The workflow varies the biaxial strain in the (001) plane for YNiC2 (Amm2). It stops when the calculated volume per atom is within 0.02 Å³ of 11.82 Å³. All runs use PBEsol in VASP. Runs are possible only at the following settings: -3, -2, -1 and 0 %.

The first run is at -3 %. It gives 11.37 Å³.
The current value is too low. It is known that stretching a crystal usually gives it more volume. The search therefore moves to -1 %, which gives 11.67 Å³.
A straight line through the last two runs reaches the target at about 0.0 %. The nearest available setting is 0 %. The run at 0 % gives 11.82 Å³.
This meets the tolerance. The workflow ends the search.

All runs from this workflow are collected in the following table. They appear in the order of execution.

| strain (%) | volume per atom (Å³) |
|---|---|
| -3 | 11.37 |
| -1 | 11.67 |
| 0 | 11.82 |